The target is a mean nearest-neighbour distance of 2.1385 Å for SrAg4PbO4 (C2), within 0.0020 Å, and the setting to be found is the biaxial strain in the (010) plane. All runs use MACE-MPA-0 in MACE 0.3.16. Runs are possible at -3, -1.5, 0, +1.5 and +3 % and at no other setting.

Starting at 0 %, the calculation gives 2.1539 Å. With the result too high, the choice of the next setting follows from the fact that stretching a crystal usually moves its atoms apart. Running −3 % gives 2.1382 Å. With this result inside the tolerance, the search for 2.1385 Å is complete after two runs.